Calculations with PBEsol in CP2K are carried out at several values of the pressure until the minimum direct gap of SrO (rock salt) lies within 0.01 eV of 3.12 eV. Results can be obtained at 0, 3, 6 and 12 GPa and at no other setting.

The initial run is made at 0 GPa and gives 3.22 eV.

At the extreme setting used first, the value was too high. This leaves only the settings on one side to be tried. The run at 6 GPa gives 3.12 eV.

The target of 3.12 eV is met at 6 GPa, with 3.12 eV, after two runs.